Calculations with LDA in VASP 6.6.1 are used to identify which of 9 films that contain magnesium has a surface energy of 0.71 J/m², within 0.03 J/m². The candidates are treated one at a time.

The mean nearest-neighbour distance of each candidate is known from earlier calculations and is listed below.

```
candidate       crystal structure    film  mean nearest-neighbour distance (Å)
MgSnSeS(11-20)                R3m   3.9 Å                                2.484
MgO(001)                rock salt   6.2 Å                                2.073
MgGeN2(100)                Pna2_1   5.5 Å                                1.813
MgSn(100)                    Pmmn   8.9 Å                                2.919
Mg4CdO5(010)                 Immm   8.6 Å                                2.100
MgSe(001)               rock salt  13.6 Å                                2.655
MgF2(001)                  rutile   7.5 Å                                1.893
MgZn2O3(11-20)               P3m1   6.4 Å                                1.882
Mg2Ge(110)           antifluorite   9.0 Å                                2.692
```

Among films that contain magnesium, a larger mean nearest-neighbour distance has mostly gone with a lower surface energy in earlier results, and the search makes use of this.

The search begins with Mg2Ge(110), which gives 0.88 J/m². With the value too high, MgSn(100) is chosen next for its larger mean nearest-neighbour distance of 2.919 Å. Its result is 0.70 J/m². The search is complete, since this crystal meets the target, 0.71 J/m².